Which of 11 crystals with the zinc-blende structure that contain tellurium attains a lattice parameter a of 6.458 Å, within a tolerance of 0.060 Å? Candidates are calculated in turn, at the PET-MAD-S 1.6 level in UPET. The mean atomic mass is already known for every candidate and is listed in the following table.

| candidate | mean atomic mass (u) |
|---|---|
| BeTe | 68.31 |
| MgTe | 75.95 |
| GeTe | 100.11 |
| ZnTe | 96.49 |
| CuTe | 95.57 |
| BiTe | 168.29 |
| InTe | 121.21 |
| AgTe | 117.73 |
| PbTe | 167.40 |
| CdTe | 120.00 |
| HgTe | 164.09 |

For crystals with the zinc-blende structure that contain tellurium, previous results indicate that the lattice parameter a tends to be larger when the mean atomic mass is higher. This tendency informs which candidate is tried.

Starting with BeTe, one obtains a lattice parameter a of 5.659 Å. Being too low, the result points towards a higher mean atomic mass. The choice falls on InTe (121.21 u), which gives 6.920 Å. The two most recent results, taken as lying on a straight line, indicate a mean atomic mass of approximately 101.83 u. GeTe, with 100.11 u, is closest to this and yields 6.717 Å. A straight line through the last two results puts the target at a mean atomic mass of about 73.19 u. Of the remaining candidates, MgTe comes nearest (75.95 u), and it gives 6.461 Å. The result agrees with the target of 6.458 Å to within the tolerance, so this crystal is the one required.